The task is to find the strain along [1-100] under uniaxial stress at which NbN (NiAs type) has a transverse strain of 0.360 %, to within 0.040 %. The calculations use PBEsol in the unnamed plane-wave code. The choice of settings is limited to -1.5, -0.75, +0.75 and +1.5 %.

The search begins at +0.75 %, with a result of -0.183 %. It is known that a crystal that is stretched in one direction usually shrinks across it. The value so far is too low, so the next run uses -0.75 %, with a result of 0.186 %. The last two runs define a line that meets the target near -1.46 %. Running at -1.5 %, the nearest setting, gives 0.376 %. The result lies within the tolerance, and the target of 0.360 % is met after three runs.